Calculations with PBEsol in Quantum ESPRESSO 7.5 are used to find the pressure at which Ba2CuTe3 (P-6) has a volume per atom of 45.43 Å³, to within 0.70 Å³. At settings other than 0, 2, 4, 6 and 8 GPa, no runs could be done.

At 0 GPa, the first calculation gives 46.88 Å³. Up to this point the value was too high. It is known that pressure lowers the volume per atom, so the search moved to 4 GPa and obtained 40.52 Å³. With the target between the values at 0 GPa and 4 GPa, the next setting is 2 GPa, which gives 43.24 Å³. The neighbouring settings 0 GPa and 2 GPa gave results on either side of 45.43 Å³, but neither came within the tolerance. The closer of the two was 0 GPa, with 46.88 Å³. A straight line between the two results reaches 45.43 Å³ at about 0.8 GPa.